In this part we want to find the biaxial strain in the (001) plane at which the volume per atom of GeSe (Pnma) reaches 24.027 Å³, within 0.050 Å³. To answer this we ran calculations with r2SCAN+rVV10 in VASP 6.6.1. Our choice was restricted to the settings we could actually run, which were -3, -1.5, 0, +1.5 and +3 %.

We started at 0 % and got 23.712 Å³.

Since stretching a crystal usually gives it more volume and our value was too low, it made sense to try +3 % next. That run gave 24.274 Å³.

The linear estimate from the last two runs is about +1.7 %. We used +1.5 %, the nearest available setting, which gives 24.015 Å³.

We stopped here, since this result is within the tolerance. In total the search took three runs.